Finding the pressure that gives LaTiSO2 (P4/mmm) the wanted volume per atom

We look for the pressure at which LaTiSO2 (P4/mmm) has a volume per atom of 15.37 Å³, within 0.06 Å³, and run PBE calculations in VASP to find it. We pick the answer from 0, 4, 8 and 12 GPa, because those are the only settings we can run.

At 8 GPa, the first calculation yields 14.53 Å³. With the value too low, we turn to 4 GPa, because pressure lowers the volume per atom. This run gives 14.91 Å³. Fitting a straight line to the last two runs puts the target near -0.8 GPa. We take 0 GPa, the closest setting, which yields 15.35 Å³. This meets the target of 15.37 Å³ within the tolerance, which ends the search after three runs.